Using PET-MAD-S 1.6+D3(BJ) in UPET, the density is calculated for candidates from 13 crystals of space group P-6m2 that contain selenium in turn until one lies within 0.200 g/cm³ of 7.298 g/cm³.

The following table gives the known mean atomic mass of each candidate.

| candidate | mean atomic mass (u) |
|---|---|
| InSe | 96.90 |
| In2SeS | 85.17 |
| WMoSe4 | 99.28 |
| WTeSe | 130.14 |
| GaInSeS | 73.89 |
| W2Se3S | 106.11 |
| Ga2SeS | 62.62 |
| Al2SeS | 41.25 |
| Al2TeSe | 65.13 |
| GaInTeSe | 97.78 |
| WMo3Se8 | 91.95 |
| GaSe | 74.35 |
| MoTeSe | 100.84 |

Among crystals of space group P-6m2 that contain selenium, a higher mean atomic mass has mostly gone with a higher density in earlier results. The choice of candidates follows this trend.

The first calculation, for WTeSe, yields a density of 9.380 g/cm³. Since the value is above the target, a crystal with a lower mean atomic mass is chosen next. This is W2Se3S (106.11 u), which gives 8.805 g/cm³. On a linear estimate, the target corresponds to a mean atomic mass of about 43.13 u. Among the candidates not yet tried, Al2SeS is closest with 41.25 u. Its result is 2.926 g/cm³. Fitting a straight line to the last two points gives a target mean atomic mass near 89.48 u. WMo3Se8, with 91.95 u, is the nearest candidate left and gives 7.359 g/cm³. This crystal is the one that was looked for, and the search ends here.